I search 8 crystals that contain molybdenum for a density of states at the Fermi level of 0.825 states/eV per atom ± 0.020 states/eV per atom, calculating one candidate after another with LDA in SIESTA 5.4.2. Earlier calculations supply the following volumes per atom for the candidates.

\begin{tabular}{lr}
\hline
candidate & volume per atom (Å³) \\
\hline
TiMo (Cmmm) & 15.12 \\
TaMoSe4 (Cm) & 20.00 \\
MoN (rock salt) & 9.81 \\
CuIrMo2 (Pmm2) & 13.74 \\
TaMoSe2S2 (P3m1) & 18.88 \\
TiMoSe2S2 (P3m1) & 18.68 \\
ReMoSe2S2 (P3m1) & 17.83 \\
NbMoS4 (P-6m2) & 17.44 \\
\hline
\end{tabular}

I rely on a trend from earlier results for crystals that contain molybdenum: those whose volume per atom is larger mostly have a density of states at the Fermi level that is lower.

I start with TaMoSe4, which gives 0.543 states/eV per atom.

Too low. I pick NbMoS4, with a smaller volume per atom of 17.44 Å³, and get 0.431 states/eV per atom.

The run for NbMoS4 goes against the tendency. Other factors besides the volume per atom matter. Since the value falls short, I move to a smaller volume per atom and choose CuIrMo2 (13.74 Å³). The result is 0.671 states/eV per atom.

That is too low, so I turn to a crystal with a smaller volume per atom: MoN, at 9.81 Å³. It gives 0.831 states/eV per atom.

This crystal fits the requirement. Search complete.